Using PBE in CP2K, we calculate the electron affinity of 11 sheets that contain antimony one by one until one comes within 0.04 eV of 4.45 eV. Here is the mean nearest-neighbour distance of each candidate, taken from earlier calculations.

<table>
<tr><th>candidate</th><th>mean nearest-neighbour distance (Å)</th></tr>
<tr><td>Sb2Te2S</td><td>2.977</td></tr>
<tr><td>Bi4Sb2Se9</td><td>2.892</td></tr>
<tr><td>GeSb2Te4</td><td>3.005</td></tr>
<tr><td>Bi2Sb2Te2SeS3</td><td>2.788</td></tr>
<tr><td>GeBiSbSe4</td><td>2.751</td></tr>
<tr><td>PbSb2Te4</td><td>3.127</td></tr>
<tr><td>BiSb3Te4S2</td><td>2.975</td></tr>
<tr><td>GeSnSb4Se8</td><td>2.843</td></tr>
<tr><td>Bi4Sb2Te9</td><td>3.098</td></tr>
<tr><td>BiSb3Se6</td><td>2.834</td></tr>
<tr><td>GeSnSb4Te4Se4</td><td>2.905</td></tr>
</table>

To choose among the candidates, we lean on earlier results for sheets that contain antimony. In those, a larger mean nearest-neighbour distance mostly came with a smaller electron affinity.

The first candidate is GeSnSb4Te4Se4, and its electron affinity comes out as 4.79 eV. That is too high, so we pick a crystal with a larger mean nearest-neighbour distance next: GeSb2Te4, whose mean nearest-neighbour distance is 3.005 Å. It gives 4.21 eV. A linear estimate based on the last two results lands at a mean nearest-neighbour distance of about 2.964 Å. The nearest remaining candidate, BiSb3Te4S2 (2.975 Å), gives 4.44 eV. This crystal meets the target of 4.45 eV within the tolerance, and the search ends.